The aim is to find which of 12 films with (110) faces has a work function of 4.186 eV, within 0.040 eV. The work function is calculated for one candidate at a time with r2SCAN in GPAW.

The following values of the mean nearest-neighbour distance come from earlier calculations on the candidates.

```
candidate     crystal structure    film  mean nearest-neighbour distance (Å)
TiTaSi4(110)               F222   8.3 Å                               2.5117
PtRu(110)                P4/mmm   5.7 Å                               2.6631
In2Ge(110)         antifluorite   9.5 Å                               2.9070
Li(110)                     bcc   7.3 Å                               2.9294
NbAs2(110)                 C2/m   9.3 Å                               2.5915
BSb(110)            zinc blende   5.5 Å                               2.2393
TaVRu2(110)              P4/mmm   6.2 Å                               2.5818
NbP(110)                 I4_1md   3.5 Å                               2.4578
HfO2(110)              P4_2/mnm   3.5 Å                               2.0457
CdO(110)              rock salt   8.3 Å                               2.2862
Ta(110)                     bcc  11.6 Å                               2.7963
FeSi(110)             CsCl type   9.7 Å                               2.3442
```

The candidates are films with (110) faces. For such films with (110) faces, earlier results link a larger mean nearest-neighbour distance with a smaller work function in most cases. The choice relies on this link.

For the first candidate, Li(110), the work function comes out as 3.338 eV.

Below target. Next is NbAs2(110), chosen for its smaller mean nearest-neighbour distance (2.5915 Å), with the result 5.085 eV.

Joining the two most recent results by a straight line indicates a mean nearest-neighbour distance of about 2.7654 Å. Among those left, Ta(110) (2.7963 Å) lies nearest and gives 4.832 eV.

Above target. Next is In2Ge(110), chosen for its larger mean nearest-neighbour distance (2.9070 Å), with the result 4.190 eV.

The value falls inside the tolerance. This is the crystal the search was for.